The question addressed by these PET-MAD-S 1.6 calculations in UPET is at which pressure the mean nearest-neighbour distance of GeBi2Te2S2 (Imm2) equals 2.6466 Å, within a tolerance of 0.0008 Å. Only the settings 0, 2, 4 and 6 GPa were available for the runs.

Starting from 0 GPa, the first result is 2.6573 Å. At this point the result is too high. It is known that pressure usually brings the atoms closer together. This points the search toward 4 GPa, where the value is 2.6468 Å. That value is close enough to the target of 2.6466 Å, and no further runs are needed.